## Films with (111) faces: selection by surface energy

Target: a surface energy of 1.5 J/m², within 0.1 J/m². Candidates: 15 films with (111) faces. Each is calculated in turn with PBEsol, using VASP 6.6.1. Earlier calculations give the mean nearest-neighbour distance of each candidate:

```
candidate   crystal structure    film  mean nearest-neighbour distance (Å)
LuPd3(111)         Cu3Au type   6.9 Å                                 2.80
Al2Cu(111)       antifluorite  13.2 Å                                 2.46
MnPt3(111)         Cu3Au type   4.5 Å                                 2.69
Be2B(111)        antifluorite  15.8 Å                                 1.95
Na2Te(111)       antifluorite   8.4 Å                                 3.10
In2Au(111)       antifluorite   7.5 Å                                 2.83
ScIn3(111)         Cu3Au type  10.3 Å                                 3.07
Ni(111)                   fcc   8.0 Å                                 2.43
Pt(111)                   fcc  20.5 Å                                 2.76
CoSi2(111)           fluorite   9.2 Å                                 2.29
GdPd3(111)         Cu3Au type   9.4 Å                                 2.82
Ru(111)                   fcc   4.3 Å                                 2.52
In2Pt(111)       antifluorite  11.0 Å                                 2.74
Au(111)                   bcc   9.4 Å                                 2.71
Al3Rh(111)         Cu3Au type  13.3 Å                                 2.62
```

In earlier results for films with (111) faces, mean nearest-neighbour distances and surface energies mostly move in opposite directions. A larger mean nearest-neighbour distance thus suggests a lower surface energy. The first candidate is MnPt3(111). Its surface energy comes out as 2.0 J/m². Too high, so next a crystal with a larger mean nearest-neighbour distance: GdPd3(111), at 2.82 Å. It gives 1.5 J/m². This is the crystal sought, and the search stops here after two runs.